**Matching a set effective hole mass across crystals that contain arsenic**

The question is which of 12 crystals that contain arsenic has an effective hole mass of 1.73 mₑ, within 0.02 mₑ. The effective hole mass is calculated for one candidate at a time with LDA in SIESTA 5.4.2.

The band gap of every candidate is known from earlier calculations. It is listed below.

```
candidate     structure  band gap (eV)
Li3As            P6/mmm           0.82
AlGa6InAs8           Pm           0.39
TaNbSbAsO10        Amm2           2.43
YZn3As2P          P-6m2           0.66
ZnSiSbAs     I2_12_12_1           0.36
Al2SbAs           P-4m2           0.70
Al2GaSb2As         P3m1           0.48
Al3B2As3P2          R3m           0.50
Ga2In3As2P3        Imm2           0.50
Al5As3P2            R3m           1.27
GaBAsN            P-6m2           0.71
Ga4In2AsP5           Cm           0.89
```

Earlier results for crystals that contain arsenic show a trend. Those with a larger band gap mostly have a larger effective hole mass. This guides the choice of candidate. First, Al3B2As3P2 is calculated. It gives 0.30 mₑ. The target is higher. Hence TaNbSbAsO10 is tried, whose band gap is larger at 2.43 eV. Its value is 1.72 mₑ. This crystal is the one that was looked for.